It is to be determined at which strain along [001] under uniaxial stress a density of 9.32 g/cm³ ± 0.02 g/cm³ is obtained for BiO2 (C2/c). HISS calculations are run in the unnamed code for this. No settings other than 0, +1, +2 and +3 % are accessible for the runs.

A starting run at +3 % yields 9.18 g/cm³.
Because stretching a crystal usually lowers its density, a value that is too low indicates on which side the next setting should lie. The setting +2 % was taken and yielded 9.32 g/cm³.
The result lies close enough to the target, and no further runs are needed. In total, two runs were made.